This search looks for a crystal with a minimum direct gap of 0.881 eV, within 0.200 eV, among 14 crystals that contain hafnium. Each candidate is calculated separately with r2SCAN as implemented in VASP. The candidates and their formation energy, known from earlier calculations, are as follows.

| candidate | formation energy (eV/atom) |
|---|---|
| Hf3SnO8 (C222) | −3.37 |
| BaHfAl2O6 (I-42m) | −3.23 |
| Hf2TaIrO8 (Cmm2) | −2.96 |
| KScHf2O6 (I-42m) | −3.46 |
| HfSiO4 (Pmma) | −3.25 |
| HfSnO3 (cubic perovskite) | −2.64 |
| HfSnS4 (Cm) | −0.94 |
| Hf2SiSnO8 (Imm2) | −3.05 |
| HfSi2N4 (Imma) | −1.12 |
| HfAg2PbO4 (P-6m2) | −1.39 |
| Ba3HfTi2O9 (P4/mmm) | −3.54 |
| HfSi2PbO8 (P3) | −2.52 |
| BaSrHfPbO6 (F-43m) | −2.82 |
| HfPtSi (half-Heusler) | −1.13 |

Earlier results show that for crystals that contain hafnium the minimum direct gap is mostly smaller when the formation energy is higher. The choice of candidates follows this trend. HfSi2N4 is calculated first. Its minimum direct gap is 1.149 eV. The result is too high. The next candidate therefore has a higher formation energy: HfSnS4, at −0.94 eV/atom, which gives 0.965 eV. With this result the target of 0.881 eV is met within the tolerance, and the search among the crystals ends here.